Which biaxial strain in the (001) plane brings the volume per atom of CaF2 (fluorite) to 13.49 Å³, give or take 0.03 Å³? The answer comes from PBEsol calculations in VASP. Results are available for -1, 0, +1 and +2 %, and nowhere in between.

First, at 0 %: 13.32 Å³. It is known that stretching a crystal usually gives it more volume. With the current value too low, the next setting is +2 %, and it gives 13.70 Å³. By a linear estimate from the last two runs, the target lies at about +0.9 %. Running at +1 %, the nearest available setting, gives 13.51 Å³. With the target of 13.49 Å³ met within the tolerance, the search ends.